Identifying a crystal of specified change in volume per atom among point defects in crystals that contain sulfur

This search examines 11 point defects in crystals that contain sulfur for a change in volume per atom of 2.45 %, with a tolerance of 0.10 %. Each candidate is calculated individually with rev-vdW-DF2, using VASP.

The candidates and their distance to the site's neighbours, as known from earlier calculations, are given in the table below.

| candidate | crystal structure | defect | mean distance to neighbours (Å) |
|---|---|---|---|
| WMoSeS3 | Cm | Fe-doped, cell of 24 atoms | 2.3604 |
| WMo3Te6S2 | P-6m2 | Cl-doped, cell of 36 atoms | 2.5851 |
| WMoTe2S2 | P3m1 | Ta-doped, cell of 24 atoms | 2.6107 |
| W4SeS7 | P3m1 | Bi-doped, cell of 36 atoms | 2.9118 |
| Mo4Te3Se4S | P3m1 | In-doped, cell of 36 atoms | 2.8563 |
| GeS | Pnma | 12.5% Br, +1.2% biaxial strain in the (100) plane | 2.8628 |
| Pt3TeSe4S | Cm | Bi-doped, cell of 27 atoms | 2.7584 |
| Mo4Te3Se3S2 | P3m1 | Bi-doped, cell of 36 atoms | 2.9094 |
| Ge4TeSeS2 | Pm | 6.25% Ga | 2.7497 |
| Mo4Te6SeS | Pm | In-doped, cell of 24 atoms | 2.9769 |
| NbReW2S8 | Pmm2 | Ta-doped, cell of 24 atoms | 2.4527 |

The choice of candidates is guided by earlier results for point defects in crystals that contain sulfur, in which a larger distance to the site's neighbours mostly accompanies a larger change in volume per atom.

The first calculation, for Cl-doped WMo3Te6S2, gives 0.17 %. As the result falls short of the target, the next candidate should have a larger distance to the site's neighbours. Bi-doped W4SeS7, at 2.9118 Å, is chosen and yields 2.36 %. This result matches the target within the tolerance, so the crystal is the one being looked for. The search required two runs.